A minimum direct gap of 0.868 eV, within 0.020 eV, was sought for AlGa2As2P (I-4m2) by varying the biaxial strain in the (001) plane. All runs were performed with PBEsol in FLEUR. The crystal structures had previously been relaxed with PBE. No settings other than 0, +1, +2 and +3 % can be used in the calculations.

The first run, at 0 %, gave 1.007 eV. With the first run placed at the end of the range and its value found to be too high, the settings on one side were excluded. The calculation at +2 % followed and gave 0.734 eV. A straight line through the last two runs reaches the target at about +1.0 %. The nearest available setting, +1 %, gave 0.878 eV. With this, the target was reached to within the tolerance after three runs in total.

The calculations described above are collected in the table that follows, in the order in which they were made.

```
strain (%)	minimum direct gap (eV)
0	1.007
2	0.734
1	0.878
```